### Which of the crystals that contain selenium has the required formation energy

We look among 10 crystals that contain selenium for one with a formation energy of -0.5709 eV/atom, to within 0.0300 eV/atom. Each candidate is calculated separately with LDA in the unnamed code.

The candidates and their known mean atomic mass are listed below.

| candidate | structure | mean atomic mass (u) |
|---|---|---|
| MnPt2Se3 | P-3m1 | 114 |
| GaInTeSe2 | R3m | 94 |
| GaAgTeSe | I2_12_12_1 | 96 |
| GaAgSeO | R3m | 68 |
| Na3InSe2 | Pmmm | 57 |
| TeSeO6 | R-3 | 38 |
| Ba2Ge2Te3Se3 | Cm | 104 |
| TaMoSe2S2 | P3m1 | 83 |
| Sc2SeS2 | I-4m2 | 47 |
| Cd2Pb2SeS3 | I4/mmm | 102 |

Among crystals that contain selenium, a higher mean atomic mass has mostly gone with a higher formation energy in earlier results, and this guides which candidate to try next.

Run 1: MnPt2Se3, giving -0.1654 eV/atom. Too high. We move to a crystal with a lower mean atomic mass, namely GaInTeSe2 (94 u), which gives -0.3356 eV/atom. A straight line through the last two results suggests a mean atomic mass near 66 u. GaAgSeO, at 68 u, is the nearest remaining candidate and yields -0.5682 eV/atom. This is close enough to the target, and the search among the candidates ends here after three runs.